Using PBE in VASP, I vary the biaxial strain in the (110) plane until the in-plane stress of AlPd (CsCl type) is −1.25 GPa to within 0.30 GPa. For this, I am restricted to runs at -1, -0.5, +0.5 and +1 %.

Starting at +0.5 %, I get 1.24 GPa. Result is too high. From physics, more stretching needs more tensile stress. Next I ran −1 %, and it gave −2.69 GPa. A straight line through the last two runs reaches the target at about −0.45 %. The nearest setting available is −0.5 %, which gives −1.30 GPa. Good enough: the result is within tolerance, and I made three runs in total.

I list every run so far below, in the order in which it was made.

```
strain (%)  in-plane stress (GPa)
0.5                          1.24
−1                          −2.69
−0.5                        −1.30
```